Density of LiC (Immm) as a function of biaxial strain in the (001) plane

Question: at which biaxial strain in the (001) plane does the density of LiC (Immm) reach 1.35 g/cm³, within 0.01 g/cm³? We answer this with PBE+D3 calculations in GPAW. Runs are only possible at -2.4, -1.2, 0, +1.2 and +2.4 %.

Starting point: 0 %. This gives 1.37 g/cm³. So far the result is too high. From physics, stretching a crystal usually lowers its density. The next setting is chosen on the side this points to. +2.4 % gives 1.32 g/cm³.

A linear estimate from the last two points puts the target near +1.0 %. We run +1.2 %, the closest setting. It gives 1.34 g/cm³. The result falls within the tolerance. The search is done, with three runs in total.